The question addressed here is at which biaxial strain in the (0001) plane the in-plane stress of MoSe2 (P6_3/mmc) reaches −7.55 GPa, within 0.70 GPa. It is answered by PBE+D3(BJ) calculations in GPAW. Calculations can be carried out only at -3, -1.5, +1.5 and +3 %.

A first calculation at +1.5 % gives 3.14 GPa.

The current value is too high. It is known that more stretching needs more tensile stress. The search therefore moves to −3 %, which yields −7.42 GPa.

Since this is within the tolerance, the search terminates here, having required two runs.